**Tuning the volume per atom of BaHfFe2Si2 (P4mm) by varying the biaxial strain in the (100) plane**

At what biaxial strain in the (100) plane does the volume per atom of BaHfFe2Si2 (P4mm) reach 20.515 Å³, to within 0.050 Å³? We answer this with calculations using PBE in GPAW 26.7.0. The set of available settings is limited to -1.6, -0.8, 0, +0.8 and +1.6 %.

Starting at -1.6 %, we obtain 20.033 Å³. The value so far is too low. Since stretching a crystal usually gives it more volume, the next setting should be -0.8 %, which gives 20.286 Å³. From a straight line through the two most recent points, the target lies near -0.08 %. At 0 %, the nearest available setting, the result is 20.541 Å³. As this falls within the tolerance, we stop the search, having made three runs in total.